The mean nearest-neighbour distance of LiAlO2 (R-3m) should come to 1.9363 Å, within 0.0030 Å. The question is which biaxial strain in the (0001) plane achieves this. Runs with PBEsol in VASP are used to find out. Only -2.4, -1.2, 0, +1.2 and +2.4 % can be used. Other settings are not available for runs.

The search starts at 0 %. The result is 1.9616 Å. So far the result is too high. Since stretching a crystal usually moves its atoms apart, the search moves to −1.2 %. That run gives 1.9485 Å. A linear estimate from the last two runs points to about −2.3 %. The closest setting that can be used is −2.4 %. The result there is 1.9355 Å. The result meets the target of 1.9363 Å within the tolerance. The search stops after three runs.

Below is the full list of runs. The rows follow the order of the calculations.

| strain (%) | mean nearest-neighbour distance (Å) |
|---|---|
| 0 | 1.9616 |
| −1.2 | 1.9485 |
| −2.4 | 1.9355 |